At which biaxial strain in the (0001) plane does the volume per atom of SrGaGeH (P3m1) hit 17.82 Å³, within 0.01 Å³? We find out by running PET-OMAD-S+D3(BJ) calculations in UPET 0.3.1. The settings available for runs are 0, +0.5, +1 and +1.5 %, and only those.

Our first run is at 0 %. It comes out at 17.63 Å³. So far the result is too low. We know that stretching a crystal usually gives it more volume, so that points to +1 % as the next setting. It gives 17.82 Å³. Close enough to the target of 17.82 Å³, so we are done after two runs.